Among 9 crystals that contain selenium, a crystal with a band gap of 0.601 eV, within 0.030 eV, was sought. Candidates were calculated one after another using PBE+D3(BJ) in GPAW. The crystal structures had been relaxed with PBEsol before these calculations. The table below gives the known mean atomic mass of each candidate.

| candidate | mean atomic mass (u) |
|---|---|
| AlGaAg2Se2S2 (C2) | 67 |
| Hg2SeS (Cc) | 128 |
| Zn6TeSe3S2 (Cm) | 68 |
| Mg2Cd2TeSe3 (P3m1) | 80 |
| Cd4Te3Se (P-43m) | 114 |
| Sb2SeSI2 (Pmn2_1) | 101 |
| Zn2CdSe2S (P3m1) | 72 |
| CdHgSnSe4 (I-4) | 107 |
| Cd2SeS (R3m) | 84 |

In earlier results for crystals that contain selenium, a smaller band gap was mostly found where the mean atomic mass was higher. This trend guided the search.

AlGaAg2Se2S2 was calculated first and gave 1.158 eV.

Since the last result exceeded the target, Sb2SeSI2 was tried next, as its mean atomic mass of 101 u was higher. It gave 1.228 eV.

Sb2SeSI2 went against the expected trend, moving the result away from the target. Since mean atomic mass did not account for this alone, the search continued. Being too high, the value called for a crystal with a higher mean atomic mass. Hg2SeS, at 128 u, was chosen and gave 0.000 eV.

The last two results, joined by a straight line, suggested a mean atomic mass of about 115 u. The next run was therefore for Cd4Te3Se, at 114 u, and gave 0.616 eV.

This crystal met the tolerance, and the search ended with it. In total, four runs were made.